The task is to find the pressure at which the lattice parameter a of YZrHf2 (P-6m2) reaches 3.236 Å, within 0.001 Å. This is answered by calculations with PBEsol in VASP 6.6.1. Only the settings 0, 0.5, 1 and 1.5 GPa are available for the runs.

Starting at 0 GPa, the calculation gives 3.242 Å.

It is known that pressure usually shortens the lattice parameters. As the value so far is too high, the next setting lies on the side this indicates, and the run at 0.5 GPa gives 3.236 Å. This lies within the tolerance of the target value, and no further runs are needed.